Which of the 8 crystals of space group Fm-3m that contain nitrogen has a maximum zone-centre phonon frequency without LO shift of 313 cm⁻¹, within 20 cm⁻¹? We calculate the maximum zone-centre phonon frequency without LO shift of one candidate after another with MACE-MPA-0 in MACE 0.3.16. We begin from the mean nearest-neighbour distances obtained in earlier calculations, shown for each candidate in the table that follows.

```
candidate,mean nearest-neighbour distance (Å)
Cs2CdFeGe6N6,2.11
Mn8CN,2.02
Cs2CdFeSi6N6,2.03
Co8CN,1.99
Mg2Sc6N,2.46
Ca6AuSiN2,2.62
Ni8CN,2.01
Ca6SiBiN2,2.66
```

Since earlier results for crystals of space group Fm-3m that contain nitrogen show that a larger mean nearest-neighbour distance mostly comes with a lower maximum zone-centre phonon frequency without LO shift, we choose the next candidate with this in mind. Beginning with Ca6AuSiN2, we find a maximum zone-centre phonon frequency without LO shift of 352 cm⁻¹. The result is too high, so we pick Ca6SiBiN2, which has a larger mean nearest-neighbour distance of 2.66 Å. Its calculation gives 321 cm⁻¹. The search is thus finished after two runs, since this crystal is the one we set out to find.